## Searching crystals of space group P4/mmm for a crystal with a target Fermi velocity

Goal: a Fermi velocity of 7.37 ×10⁵ m/s (tolerance 0.30 ×10⁵ m/s) among 15 crystals of space group P4/mmm. Method: PBEsol in GPAW, one candidate per run.

The mean nearest-neighbour distance of each candidate is known from earlier calculations and is listed below.

| candidate | mean nearest-neighbour distance (Å) |
|---|---|
| CdSnSe2 | 2.8850 |
| Ti2AlRu | 2.6609 |
| Ti2FeRu | 2.5761 |
| HfCrFe2 | 2.4789 |
| Ta2CoCu | 2.6626 |
| TiVAl2 | 2.7149 |
| NbRu | 2.7235 |
| Sc2PBr | 2.8591 |
| Co2NiPd | 2.4844 |
| Ti2MnRh | 2.5735 |
| PtW | 2.7115 |
| InCuAg2 | 2.8036 |
| CuAu | 2.7036 |
| ZrHfSiGe | 2.6792 |
| Al2CoPt | 2.5257 |

Earlier results for crystals of space group P4/mmm link the two properties: a larger mean nearest-neighbour distance mostly means a higher Fermi velocity. I pick the candidate accordingly. I started with Ta2CoCu and obtained 3.36 ×10⁵ m/s. Since the value falls short of the target, I took Sc2PBr, whose mean nearest-neighbour distance is larger at 2.8591 Å. The result was 2.73 ×10⁵ m/s. For Sc2PBr the value moved the wrong way, so the mean nearest-neighbour distance is only a rough guide. The search continued. To bring the value up, I picked CdSnSe2, with a larger mean nearest-neighbour distance (2.8850 Å), and got 7.33 ×10⁵ m/s. That matches the target of 7.37 ×10⁵ m/s within the tolerance, so this is the crystal I was after.